What biaxial strain in the (110) plane brings the mean nearest-neighbour distance of TiVO4 (I-4m2) to a target value

At what biaxial strain in the (110) plane does TiVO4 (I-4m2) get a mean nearest-neighbour distance of 1.913 Å, within 0.001 Å? Calculations with PBEsol in Quantum ESPRESSO 7.5 answer that. Runs were only possible at -2.4, -1.2, 0, +1.2 and +2.4 %, so the answer is limited to those points.

First try: 0 %, which gives 1.909 Å. Here the physics helps: stretching a crystal usually moves its atoms apart. With the current value too low, the search moves to +2.4 %, giving 1.918 Å.

Drawing a straight line through the last two points puts the target near +1.1 %. At +1.2 %, the closest setting available, the result is 1.913 Å. That is within tolerance of the target, so the search stops here.